Our task is to find, among 13 crystals of space group P6_3mc that contain sulfur, a crystal whose bulk modulus equals 40.33 GPa within 1.00 GPa. Calculations with PBE+D3(BJ) in VASP are carried out for one candidate at a time.

Earlier calculations provide the volume per atom for every candidate. These values are collected below.

| candidate | volume per atom (Å³) |
|---|---|
| MoTeS | 20.27 |
| PtS2 | 18.52 |
| ZrS2 | 22.12 |
| In2SeS | 27.92 |
| MoSeS | 18.41 |
| GaInS2 | 23.80 |
| Ga2SeS | 22.99 |
| HfS2 | 21.84 |
| SnS2 | 22.57 |
| TiS2 | 18.46 |
| Al2SeS | 22.95 |
| WTeS | 20.41 |
| ReSeS | 17.90 |

The choice is guided by a tendency seen in earlier results for crystals of space group P6_3mc that contain sulfur: a larger volume per atom mostly goes with a lower bulk modulus. The search starts at WTeS, whose calculated bulk modulus is 60.85 GPa. Too high a value calls for a larger volume per atom. The next candidate is GaInS2, at 23.80 Å³, and it yields 31.99 GPa. A linear estimate from the last two results places the target near a volume per atom of 22.82 Å³. The closest remaining candidate is Al2SeS, with 22.95 Å³. It yields 32.71 GPa. Since the value is too low, the next candidate should have a smaller volume per atom. We choose ZrS2 (22.12 Å³), which gives 38.96 GPa. A straight line through the last two results puts the target at a volume per atom of about 21.94 Å³. Of the remaining candidates, HfS2 comes nearest (21.84 Å³), and it gives 39.83 GPa. The result matches the target of 40.33 GPa within the tolerance, so this is the crystal we were looking for.